This search asks which share of Ga replaced by Al gives GaSb (zinc blende) a lattice parameter a of 6.1673 Å, within 0.0020 Å. The calculations are done with r2SCAN in GPAW. Runs can be done at 0, 25, 50, 75 and 100 %, but not at any setting in between or beyond.

The first run, at 100 %, gives 6.1739 Å. The value from the first run, taken at one end of the settings, is too high. Settings on one side are all that is left to try. Next comes 75 %, giving 6.1626 Å. None of the available settings works. The target of 6.1673 Å falls between the results for the neighbours 75 % and 100 %, and both miss by more than the tolerance. Of the two, 75 % comes closest with 6.1626 Å. A straight line between the results suggests about 85 %.